This memo tracks a search through 9 crystals of three elements for a minimum direct gap of 2.1 eV, within 0.1 eV. Each candidate is run separately with PBE in GPAW.

The volume per atom for each candidate is already known from earlier calculations:

| candidate | volume per atom (Å³) |
|---|---|
| Bi2SO2 (I4/mmm) | 18.1 |
| LiInTe2 (I4/mcm) | 29.7 |
| Si6Ge5Sn (Cm) | 23.0 |
| RbReO4 (I4_1/a) | 20.2 |
| ScAl2N3 (P3m1) | 12.0 |
| SiGe5N8 (F-43m) | 10.0 |
| ZrHf2O6 (P-3m1) | 11.0 |
| Cd3TeSe2 (Imm2) | 31.6 |
| ZnAl2Se4 (spinel) | 21.8 |

Earlier work on crystals of three elements gives a useful rule of thumb: larger volume per atom, mostly smaller minimum direct gap. That is what steers the next pick.

1. The first candidate is RbReO4, and its minimum direct gap comes out at 4.3 eV.
2. Since the value is too high, we try Cd3TeSe2, which has a larger volume per atom of 31.6 Å³. Result: 0.4 eV.
3. We fell short, so the next pick has a smaller volume per atom. That is ZnAl2Se4, with 21.8 Å³, giving 1.4 eV.

That wraps up the search. Going by the results so far and the rule we used to guide it, the crystal we want should have a volume per atom between 20.2 Å³ and 21.8 Å³, but none of the untried candidates falls in that range. The closest result was ZnAl2Se4's, at 1.4 eV.